Using VASP 6.6.1 with r2SCAN, candidates from 11 crystals of space group P6/mmm are calculated one by one until the density matches 7.40 g/cm³ within 0.60 g/cm³.

Known in advance is the mean atomic mass of each candidate, as listed here:

```
candidate,mean atomic mass (u)
CdTe,120.0
Hf2Si,128.4
PbO2,79.7
CdO2,48.1
Mg,24.3
Cd2Ru,108.6
NbB2,38.2
Ta2W,181.9
Re,186.2
TaAs,127.9
Rb,85.5
```

Among crystals of space group P6/mmm, earlier results show that a higher mean atomic mass mostly goes with a higher density. We use this to choose the next candidate. We start with Re. Its density comes out as 20.72 g/cm³. With the value above the target, CdO2 is chosen for its lower mean atomic mass of 48.1 u. It yields 7.11 g/cm³. This crystal matches the target of 7.40 g/cm³ within the tolerance, so it is the one we were looking for.